### Which value of the strain along [010] under uniaxial stress gives HfO2 (Pnma) the required volume per atom

We want the strain along [010] under uniaxial stress that brings the volume per atom of HfO2 (Pnma) to 9.805 Å³, with a tolerance of 0.007 Å³. To find it, we run calculations with r2SCAN in the unnamed plane-wave code at several settings. Keep in mind that results can be obtained for -3, -2, -1 and 0 % only, so those are the settings we can check.

We start at 0 %. The result is 9.905 Å³. The value so far is too high. Since stretching a crystal usually gives it more volume, the next setting should be -2 %. It gives 9.805 Å³. That is within the tolerance of the target, so no further runs are needed.